### Screening crystals of space group P2/m for a chosen density

The target is a density of 7.7 g/cm³, within 0.2 g/cm³, among 13 crystals of space group P2/m. Each candidate is calculated separately with SevenNet-0+D3(BJ) in SevenNet. The table lists the known mean atomic mass of every candidate.

```
candidate  mean atomic mass (u)
YScAl2N4                  30.48
HfSnSe2S2                 86.54
ZrHf2TiS8                 62.71
Hf3TiS8                   69.98
MgZnCl4                   38.58
TaSbF8                    45.47
Bi4Te4SeS                145.74
ZrSnS4                    56.36
RbKBi2F8                  57.88
NaMgHI2                   60.42
ZrPtSe4                  100.36
HfPtS4                    83.64
ZnCdCl4                   53.27
```

Among crystals of space group P2/m, a higher mean atomic mass mostly goes with a higher density, according to earlier results. The search uses this. First comes YScAl2N4, which gives 4.7 g/cm³. That is too low, so a crystal with a higher mean atomic mass comes next: HfSnSe2S2, with 86.54 u. It gives 6.2 g/cm³. A linear estimate from the last two results points to a mean atomic mass of about 142.60 u. The nearest remaining candidate is Bi4Te4SeS, at 145.74 u, which gives 7.8 g/cm³. The search therefore ends here with the crystal sought.